Which of 8 crystals of three elements has an effective electron mass of 0.48 mₑ, within 0.01 mₑ? We calculate the effective electron mass with rev-vdW-DF2 in VASP 6.6.1, one candidate at a time.

From earlier calculations, each candidate has the following minimum direct gap:

```
candidate  structure  minimum direct gap (eV)
Al2PN          P-6m2                    0.868
GaBN2           Aem2                    3.174
W4Te5Se3        P3m1                    0.885
Ga4Se3S           Cm                    0.849
W2TeS3          P3m1                    1.020
GaBS2          P-6m2                    2.430
La2GeBr2        R-3m                    0.448
MgH2O2         P-3m1                    4.405
```

The choice follows a trend seen in earlier results for crystals of three elements. Those with a larger minimum direct gap mostly have a larger effective electron mass.

For GaBN2, our first candidate, the effective electron mass is 0.54 mₑ. We need a lower value, so we choose GaBS2, with a smaller minimum direct gap of 2.430 eV. Its result is 0.51 mₑ. Too high. A smaller minimum direct gap should help, so we try W4Te5Se3 (0.885 eV) and get 0.48 mₑ. This crystal meets the requirement, and we end the search.